**Candidate search for a specified ionisation energy among films with (100) faces**

Calculations with PBEsol in SIESTA 5.4.2 were run on one candidate at a time to find which of 12 films with (100) faces had an ionisation energy of 3.72 eV, within 0.10 eV. Before these calculations, the structures had been relaxed with PBE. The following values of band gap, one per candidate, came from earlier calculations.

```
candidate	crystal structure	film	band gap (eV)
LiAgF2(100)	Pmn2_1	9.4 Å	1.12
Si3Ge(100)	C2	10.1 Å, H-capped	0.33
ZrTiO4(100)	C2/m	15.4 Å	1.86
SrCaTi2O6(100)	I-42m	5.5 Å	3.16
GaInAs2(100)	C2	14.8 Å	0.60
LaAgSO(100)	P4/nmm	12.3 Å	1.21
In2TeS(100)	Pmn2_1	6.4 Å	0.41
MgNb2O6(100)	P-42_1m	9.5 Å	2.97
YInN2(100)	P4/nmm	6.9 Å	0.26
AlIn2As2N(100)	Imm2	3.8 Å	0.74
TiSiO4(100)	Cmmm	12.6 Å	1.28
Sr2TiSnO6(100)	I4/m	8.5 Å	2.34
```

Earlier results for films with (100) faces showed that those with a larger band gap mostly had a higher ionisation energy. This guided the choice of candidates.

1. The search began with ZrTiO4(100), whose ionisation energy came out as 5.85 eV.
2. The result was above the target, so the next candidate had a smaller band gap. This was YInN2(100) (0.26 eV), which gave 3.76 eV.

With a result within the tolerance around the target of 3.72 eV, this crystal was taken as the match after two runs.